## Finding the biaxial strain in the (0001) plane that gives GeSn (P3m1) the wanted volume per atom

The question for GeSn (P3m1) is at which biaxial strain in the (0001) plane its volume per atom reaches 28.149 Å³, within 0.100 Å³. I am answering it with PBEsol calculations in GPAW. Runs are possible only at -2.4, -1.2, 0, +1.2 and +2.4 %, so the answer has to come from these settings.

My first calculation was at -2.4 %. The result is 27.640 Å³. The value so far was too low. Since stretching a crystal usually gives it more volume, I moved to 0 %, on the side this points to, and obtained 28.570 Å³. On a linear estimate through the last two runs, the target lies at about -1.1 %. I used -1.2 %, the nearest available, and obtained 28.100 Å³. This is within the tolerance, so I stopped the search after three runs.